Here we search for the strain along [0001] under uniaxial stress at which the band gap of MgZnSeS (P3m1) equals 1.73 eV to within 0.01 eV, using PBEsol+SOC in GPAW. The crystal structures used here had been relaxed beforehand with PBEsol. The workflow supports runs at -0.8, 0, +0.8 and +1.6 % and at no other settings.

At +1.6 %, the first run gives 1.64 eV.

A first run at the outermost setting gave a value that was too low. The only way to go from there is toward the other end, so we tried 0 % next and got 1.72 eV. That falls within the tolerance, which finishes the search after two runs.